# Setting the shear modulus of SiGe (wurtzite) by means of share of Si replaced by Sn

Runs with r2SCAN in the unnamed plane-wave code are used to find the share of Si replaced by Sn at which SiGe (wurtzite) reaches a shear modulus of 47.8 GPa. A deviation of up to 1.0 GPa is accepted. Calculations are available only at 0, 33.3, 50, 83.3 and 100 %.

At 0 %, the first run gives 63.8 GPa. The first run used an extreme setting. Its value was too high. Only settings on one side remain. The next run uses 33.3 %. It gives 53.2 GPa.

The last two runs define a straight line. It meets the target at about 50 %. The next run is at 50 %, the nearest available setting, and gives 48.4 GPa. The tolerance is met. The search took three runs in total.